Aim of this experiment: find the thickness of a film with (100) faces that brings the density of states near the Fermi level of FeNi (C2/m) to 0.971 states/eV per atom (tolerance 0.009 states/eV per atom). Method: PBEsol, as implemented in the unnamed code. For this question, only the settings 4.1, 8.1, 12.2 and 16.2 Å are open to us in the runs.

We begin with 8.1 Å, which yields 1.000 states/eV per atom. The result lies above the target. Since one run gives no direction, we probe at 12.2 Å and get 0.999 states/eV per atom.

The direction was right, but the step was too short. The next run is at 16.2 Å, further on. It gives 0.968 states/eV per atom. With this, the target of 0.971 states/eV per atom is met within the tolerance, and the search stops.